**Selecting among films that contain lithium by work function**

Goal: a work function of 3.5 eV, within 0.1 eV, among 12 films that contain lithium. Candidates are run singly with AM05 in SIESTA.

Earlier calculations provide the following mean nearest-neighbour distances for the candidates.

```
candidate        crystal structure                     film  mean nearest-neighbour distance (Å)
Li2GaPd4Sn(110)                  –   9 Å, Ga at the surface                                 2.57
Li2Mn(0001)                      –  15 Å, Mn at the surface                                 2.88
LiPd2Sn(110)                     –   9 Å, Sn at the surface                                 2.63
Li3Ag(110)                   Fm-3m                    4.5 Å                                 2.75
LiBi(110)                   P4/mmm                    4.7 Å                                 2.93
Li2ZnPd4Sn(110)                  –   9 Å, Zn at the surface                                 2.57
LiSc(110)                   P4/mmm                   12.5 Å                                 2.95
LiZn2Hg(0001)                    –   7 Å, Zn at the surface                                 2.73
LiCu2Hg(0001)                    –   7 Å, Cu at the surface                                 2.53
LiVO2(11-20)                  R-3m                    6.9 Å                                 1.92
RbLi4La(11-20)              P6/mmm                    7.8 Å                                 3.20
Li2Mg(0001)                      –  15 Å, Mg at the surface                                 3.05
```

In earlier results for films that contain lithium, the mean nearest-neighbour distance and the work function mostly move in opposite directions. A candidate with a larger mean nearest-neighbour distance is therefore expected to have a smaller work function.

First run: Li3Ag(110), giving 2.6 eV. To raise the value, LiCu2Hg(0001) (mean nearest-neighbour distance 2.53 Å, so smaller) is tried: 3.4 eV. The target is met within the tolerance, and this crystal ends the search.